## A search among crystals that contain oxygen for a chosen maximum zone-centre phonon frequency without LO shift

The task: among 12 crystals that contain oxygen, find one with a maximum zone-centre phonon frequency without LO shift of 965.0 cm⁻¹, within 100.0 cm⁻¹. Each candidate is calculated in turn with PBE+D3(BJ) in VASP 6.6.1.

We start from earlier calculations. They give the following mean nearest-neighbour distance for the candidates.

```
candidate         structure  mean nearest-neighbour distance (Å)
ZnSnO2                 I4mm                               2.1079
Ag2SO4                 Fddd                               1.7393
NaHO                 P2_1/m                               1.4217
ScGaO3                 P3m1                               1.9260
SnPbO2                 P4mm                               2.2562
MgCuO2               P4/mmm                               1.9972
Cu2O                  Pn-3m                               1.8453
CuAuO4F2                 C2                               1.6302
NbCuSe2O7              Cmcm                               1.8192
In2IBrO2               P4mm                               2.5370
CaH2O2                P-3m1                               1.2524
AlBiO3     cubic perovskite                               2.0389
```

We can use a trend here. Earlier results for crystals that contain oxygen show that the maximum zone-centre phonon frequency without LO shift is mostly lower where the mean nearest-neighbour distance is larger. This points to the next candidate.

The first candidate is Cu2O. Its maximum zone-centre phonon frequency without LO shift comes out at 643.8 cm⁻¹. Too low. We move to a smaller mean nearest-neighbour distance and pick Ag2SO4 (1.7393 Å). The result is 1019.9 cm⁻¹. Close enough. This is the crystal with a result near 965.0 cm⁻¹, and no more candidates are needed.